The task was to find a crystal with a bulk modulus of 68.4 GPa, within 9.0 GPa, among 11 crystals of two elements. Calculations used BLYP in VASP, one crystal after another.

The mean nearest-neighbour distance of every candidate was already known from earlier calculations. Here they are.

| candidate | mean nearest-neighbour distance (Å) |
|---|---|
| LuB6 (Pm-3m) | 1.8266 |
| MoB2 (P6/mmm) | 1.9854 |
| TiAl (P4/mmm) | 2.8479 |
| LaB6 (Pm-3m) | 1.8751 |
| GaP (wurtzite) | 2.4228 |
| BP (wurtzite) | 1.9837 |
| YB6 (Pm-3m) | 1.8384 |
| YSe (zinc blende) | 2.8111 |
| YSe (rock salt) | 2.9368 |
| WB2 (P6/mmm) | 1.9849 |
| InP (wurtzite) | 2.6275 |

We relied on a trend seen in crystals of two elements. Where the mean nearest-neighbour distance was larger, the bulk modulus was mostly lower. The next candidate was picked on that basis.

1. First came YSe (zinc blende). Its bulk modulus was 46.1 GPa.
2. Too low. The next candidate needed a smaller mean nearest-neighbour distance. InP had 2.6275 Å and gave 48.2 GPa.
3. That was too low. So a crystal with a smaller mean nearest-neighbour distance came next: GaP, with 2.4228 Å. It gave 64.6 GPa.

This crystal met the target of 68.4 GPa. The search ended.